Among 10 point defects in crystals that contain tin, the aim is to find one with a change in volume per atom of −0.85 %, within 0.20 %, by calculating the change in volume per atom with r2SCAN+D3(BJ) in VASP 6.6.1 for one candidate after another.

Listed below is the distance to the site's neighbours of each candidate, taken from earlier calculations.

```
candidate	crystal structure	defect	mean distance to neighbours (Å)
ZrSnSeS3	P3m1	Br-doped, cell of 24 atoms	2.795
SiSn7	P-43m	Sb-doped, cell of 32 atoms	2.904
Sn4Se7S	Pm	P-doped, cell of 24 atoms	2.589
PtSnSe3S	P3m1	P-doped, cell of 24 atoms	2.587
Ga2SnI6	R3	Bi-doped, cell of 36 atoms	3.278
Sn2TeS3	P3m1	As-doped, cell of 24 atoms	2.674
PtSn2S6	C2/m	Cl-doped, cell of 27 atoms	2.710
ZrSn2SeS5	P3m1	Bi-doped, cell of 36 atoms	3.022
Si3Sn2Pb3	P3m1	16.7% P	2.628
Sn2SeS3	Cm	8.33% Cl	2.751
```

Among point defects in crystals that contain tin, a larger distance to the site's neighbours has mostly gone with a larger change in volume per atom in earlier results, and this guides the search.

For Sn2SeS3 with 8.33% Cl, the first candidate, the result is 1.20 %. With the result above the target, P-doped PtSnSe3S is chosen for its smaller distance to the site's neighbours of 2.587 Å. It gives −4.13 %. Linear estimation from the last two results suggests a distance to the site's neighbours of about 2.688 Å. Nearest among those left is As-doped Sn2TeS3, with 2.674 Å, which gives −1.54 %. On a straight line through the two latest results, the target lies near a distance to the site's neighbours of 2.697 Å. Among the remaining candidates, Cl-doped PtSn2S6 (2.710 Å) is closest and yields 0.93 %. The search ends here without a suitable crystal. Its guiding rule, applied to the results obtained so far, points to a distance to the site's neighbours between 2.674 Å and 2.710 Å, yet no remaining candidate lies in this interval. Closest was As-doped Sn2TeS3, with −1.54 %.